Searching crystals of space group R3m that contain phosphorus for a chosen lattice parameter a

Here are 13 crystals of space group R3m that contain phosphorus. We want one whose lattice parameter a comes to 3.546 Å, within 0.030 Å. Candidates are calculated one after another with vdW-DF-C09 in SIESTA. For every candidate, the mean atomic mass is already known:

| candidate | mean atomic mass (u) |
|---|---|
| Al7As3P4 | 38 |
| Al2PN | 25 |
| GaBP2 | 36 |
| BSbAsP | 60 |
| In8SbAs2P5 | 84 |
| AlSbAsP | 64 |
| Al8SbAs2P5 | 40 |
| Al5As2P3 | 38 |
| GaIn3As2P2 | 78 |
| InBSbP | 70 |
| Ga7As3P4 | 60 |
| In2PN | 69 |
| GaIn4As3P2 | 82 |

Past calculations on crystals of space group R3m that contain phosphorus point to a trend. A higher mean atomic mass mostly comes with a larger lattice parameter a. This guides the choice of candidates.

We start with In8SbAs2P5. The calculation gives 4.275 Å. The result is too high. The next pick is Al8SbAs2P5, with a lower mean atomic mass of 40 u. It returns 3.986 Å. That is too high, so the next candidate should have a lower mean atomic mass. The choice is Al2PN, whose mean atomic mass is 25 u. It gives 3.476 Å. The result falls short. We turn to a crystal with a higher mean atomic mass: GaBP2, at 36 u. Its result is 3.538 Å. It lies within the tolerance, so this is the crystal that was sought. The search took four runs.